The task is to find, among 8 crystals of four elements, one with a mean nearest-neighbour distance of 2.44 Å, to within 0.02 Å. Each candidate is calculated separately with PET-MAD-S 1.6 in UPET. The table below lists each candidate with its mean atomic mass, which is known in advance.

```
candidate    structure  mean atomic mass (u)
Zr5HfCN5            Cm                 59.72
La2ZnGaAg4        R-3m                105.55
Zr2HfTiO8           Cm                 44.73
Al3GaPN3            Pm                 27.96
Si5Ge2Sn2C        Imm2                 53.51
Al2Ga5InN8          Cm                 39.34
ZrHfSi2C4           Cm                 46.74
Ba2Zn3As2O2     I4/mmm                 72.52
```

To choose among the candidates, we use what earlier results for crystals of four elements show: a higher mean atomic mass mostly comes with a larger mean nearest-neighbour distance.

First calculated is Si5Ge2Sn2C, and the result is 2.32 Å. Since the result lies below the target, we turn to a crystal with a higher mean atomic mass. This is Zr5HfCN5, at 59.72 u, and it gives 2.28 Å. Contrary to the rule of thumb, Zr5HfCN5 takes the value further from the target. Clearly the mean atomic mass is not the only factor, and we go on. Since the result lies below the target, we turn to a crystal with a higher mean atomic mass. This is Ba2Zn3As2O2, at 72.52 u, and it gives 2.44 Å. This crystal is the one that was looked for, so the search ends here.